Tuning the density of YSc2In2N5 (R3m) through the strain along [11-20] under uniaxial stress

At which strain along [11-20] under uniaxial stress does YSc2In2N5 (R3m) reach a density of 6.42 g/cm³, within 0.01 g/cm³? This is answered with PET-OMAD-S calculations in UPET. Only the settings -0.75, 0, +0.75 and +1.5 % are available for calculation.

At 0 %, the first run yields 6.45 g/cm³. The search has so far given a value that is too high. We used the fact that stretching a crystal usually lowers its density to choose the next setting. That setting is +1.5 %. The result is 6.40 g/cm³. A linear estimate gives about +0.90 %. The nearest setting that can be used is +0.75 %. It gives 6.43 g/cm³. This is within the tolerance. The search is complete.